Density of MgB2 (P6/mmm) as a function of pressure

The question here is at which pressure the density of MgB2 (P6/mmm) comes within 0.02 g/cm³ of 2.84 g/cm³. I answered it with PBEsol calculations in the unnamed code. Calculations are possible at 0, 5, 10 and 20 GPa only, and at no other setting.

A first calculation at 0 GPa gives 2.68 g/cm³. The current value is too low. From physics, pressure raises the density. The next setting is therefore 5 GPa, and there the value is 2.77 g/cm³. Drawing a straight line through the last two points puts the target at about 8.9 GPa. At 10 GPa, the closest available setting, the result is 2.85 g/cm³. I stopped here: 10 GPa gives 2.85 g/cm³, which meets the target.